The question is this. At what biaxial strain in the (0001) plane does the band gap of LiAlO2 (R-3m) reach 8.31 eV, within 0.03 eV? We answer it with HSE06@PBE calculations in GPAW. Before these calculations, each crystal structure had been relaxed with PBEsol. We can only run the calculations at -1, -0.5, 0, +0.5 and +1 %.

We start at −0.5 %. The result is 8.47 eV.
That is too high. One run cannot show which way to go, so we try a second setting, at +0.5 %. It gives 8.17 eV.
From the last two runs, a linear estimate gives roughly +0.03 %. The closest setting we can use is 0 %. There the value is 8.32 eV.
The result falls within the tolerance. No further runs are needed.

Here are all the runs from this section, listed in the order they were made.

| strain (%) | band gap (eV) |
|---|---|
| −0.5 | 8.47 |
| 0.5 | 8.17 |
| 0 | 8.32 |